**Finding a suitable ionisation energy among sheets that contain iodine**

The question was which of 12 sheets that contain iodine would reach an ionisation energy of 6.24 eV, to within 0.03 eV. To answer it, the ionisation energy was calculated for one candidate after another with PBE+D3(BJ), using GPAW 26.7.0. From earlier calculations, the band gap of every candidate was already known. These values are listed below.

```
candidate                   form  band gap (eV)
AsI3                    3 layers           1.99
HgI2                    3 layers           1.37
MgCdI4                  4 layers           2.27
YIO                     3 layers           3.47
SbI3                single layer           2.19
CdGeI6              single layer           0.34
SI2O6               single layer           2.14
CdPbI4              single layer           2.27
SnPbI6                  2 layers           0.72
MgHgI4              single layer           2.02
SrIF                single layer           4.60
PbI2       turned 180°, I over I           2.42
```

For sheets that contain iodine, earlier results had shown that a larger band gap mostly went with a higher ionisation energy. The next candidate was chosen with this in mind.

I started with HgI2, which gave 5.99 eV.

Since the result was below the target, I moved to a larger band gap and took MgHgI4 (2.02 eV). This gave 6.16 eV.

This was too low, so a crystal with a larger band gap was chosen next: MgCdI4, whose band gap was 2.27 eV. It gave 6.24 eV.

This identified the crystal that had been sought, so no more candidates were checked.